For Sn (diamond), we want a mean nearest-neighbour distance of 2.7273 Å (within 0.0050 Å) and ask which pressure gives it. Calculations with PBEsol in Quantum ESPRESSO were used to find out. The calculations could be done at 0, 2, 4 and 6 GPa only.

The first run, at 0 GPa, gives 2.8326 Å.

Since pressure usually brings the atoms closer together and our value was too high, it made sense to try 2 GPa next. That run gave 2.7922 Å.

The linear estimate from the last two runs is about 5.2 GPa. We used 6 GPa, the nearest available setting, which gives 2.7306 Å.

That is within the tolerance, so the search stops here.

The table that follows gives each of these runs in the order they were performed.

```
pressure (GPa)  mean nearest-neighbour distance (Å)
0                                            2.8326
2                                            2.7922
6                                            2.7306
```